### Choosing the biaxial strain in the (0001) plane at which Te (P3_121) attains a required volume per atom

We want the biaxial strain in the (0001) plane at which Te (P3_121) has a volume per atom of 32.568 Å³, within 0.100 Å³. To find it, runs are made with PBE+D3(BJ) in VASP. Runs are possible at -3, -1.5, 0, +1.5 and +3 % and at no other settings.

A first calculation at 0 % yields 32.018 Å³. The value so far is too low. Since stretching a crystal usually gives it more volume, the next setting to try is +1.5 %, which gives 32.608 Å³. This is within the tolerance of the target, and the search is complete. To reach 32.568 Å³ exactly, interpolation between the runs suggests a setting of about +1.40 %.